Among 11 crystals that contain sulfur, I looked for one with a density of 3.06 g/cm³ (within 0.20 g/cm³), calculating the candidates one after another with PBE in the unnamed plane-wave code. Each candidate comes with a known mean atomic mass, listed here.

```
candidate      structure  mean atomic mass (u)
NaNbS3               R3c                    42
Zr2Hf2Si4Se3S       I4mm                    77
NaLuSeS           I4_1md                    77
Zr4Te3SO4             R3                    70
LaAgSO            P4/nmm                    74
NiS                  R3m                    45
MgS2                R-3m                    29
RhBiSO2             P4mm                    75
Cu6SeS5             P3m1                    52
LiZnPS4              I-4                    33
NdS            rock salt                    88
```

Since earlier results for crystals that contain sulfur show that a higher mean atomic mass mostly comes with a higher density, that relation is used to decide which candidate to try.

Starting with Zr4Te3SO4, the calculation gives 6.45 g/cm³.

That is too high, so the next candidate should have a mean atomic mass that is lower: LiZnPS4, with 33 u. It gives 2.50 g/cm³.

Following a linear estimate based on the last two results, a mean atomic mass near 38 u should hit the target. Among the candidates left, NaNbS3 (42 u) is nearest and gives 3.19 g/cm³.

This crystal fits the requirement, so no further candidates need to be checked.